### A crystal with a given density among crystals of two elements

This section looks for a density of 8.264 g/cm³ among 11 crystals of two elements, with a tolerance of 0.200 g/cm³. Calculations use EAM in LAMMPS 22 Jul 2025 and are done one by one. For each candidate, the mean atomic mass is known in advance. The values are:

```
candidate,structure,mean atomic mass (u)
Ni2Cu5,R-3m,62.16
TaCo,CsCl type,119.94
Cu3Pb,Pmmn,99.46
AlCu3,P-6m2,54.41
W3Mo5,C2/m,128.91
FeCo5,P-3m1,58.42
FePd3,P4/mmm,93.78
Ni3Pd2,I4/mmm,77.78
Fe5Pd,P-3m1,64.27
CoNi3,P6_3/mmc,58.75
Au2Pb,cubic Laves,200.38
```

Earlier data on crystals of two elements show a trend. A higher mean atomic mass mostly comes with a higher density.

The search begins with W3Mo5. The calculated density is 13.551 g/cm³.

To bring the value down, a crystal with a lower mean atomic mass is chosen. This is FeCo5 (58.42 u), which gives 8.658 g/cm³.

The result exceeds the target. We move to AlCu3, with a lower mean atomic mass of 54.41 u, and get 6.946 g/cm³.

The search stopped after three runs. According to the results and the search rule, the wanted mean atomic mass lies between 54.41 u and 58.42 u. No untried candidate has a mean atomic mass in this range. The closest result was 8.658 g/cm³, for FeCo5.